Target: a minimum direct gap of 1.844 eV for Be3CdO4 (Pm), within 0.010 eV. Setting varied: biaxial strain in the (001) plane. Method: PBEsol in VASP. The data set covers -1.5, 0, +1.5 and +3 % and no other settings.

We start at 0 %. This gives 1.705 eV.

This is below the target, and the direction is not yet known. The next run is at +3 % and gives 1.851 eV.

The result is within the tolerance, so no further run is needed.

Interpolating between the runs gives about +2.86 % for exactly 1.844 eV.